**Screening crystals of space group Cmcm by phonon-limited resistivity at 300 K**

There are 11 crystals of space group Cmcm to choose from. We want one whose phonon-limited resistivity at 300 K is 24.94 μΩ cm, within 0.90 μΩ cm, and we calculate one candidate at a time with PBEsol in the unnamed plane-wave code. For every candidate, the Fermi velocity is already known from earlier calculations. Here they are.

```json
[
  {"candidate": "ScSi", "mean Fermi velocity (×10⁵ m/s)": 4.30},
  {"candidate": "HfB", "mean Fermi velocity (×10⁵ m/s)": 4.13},
  {"candidate": "TaB", "mean Fermi velocity (×10⁵ m/s)": 6.68},
  {"candidate": "CaSn", "mean Fermi velocity (×10⁵ m/s)": 4.21},
  {"candidate": "ZrAl", "mean Fermi velocity (×10⁵ m/s)": 3.93},
  {"candidate": "ZrSi", "mean Fermi velocity (×10⁵ m/s)": 4.92},
  {"candidate": "YGe", "mean Fermi velocity (×10⁵ m/s)": 4.65},
  {"candidate": "MoB", "mean Fermi velocity (×10⁵ m/s)": 5.86},
  {"candidate": "TiNi", "mean Fermi velocity (×10⁵ m/s)": 2.12},
  {"candidate": "TiB", "mean Fermi velocity (×10⁵ m/s)": 3.74},
  {"candidate": "NbP", "mean Fermi velocity (×10⁵ m/s)": 4.21}
]
```

Among crystals of space group Cmcm, a higher Fermi velocity has mostly gone with a lower phonon-limited resistivity at 300 K in earlier results. This helps us decide which candidate to try. The first candidate is ZrAl, which gives 34.68 μΩ cm. We are above the target, so the next crystal should have a higher Fermi velocity. YGe fits, with 4.65 ×10⁵ m/s, and gives 25.19 μΩ cm. This is within the tolerance of the target, so this crystal is the one we were looking for.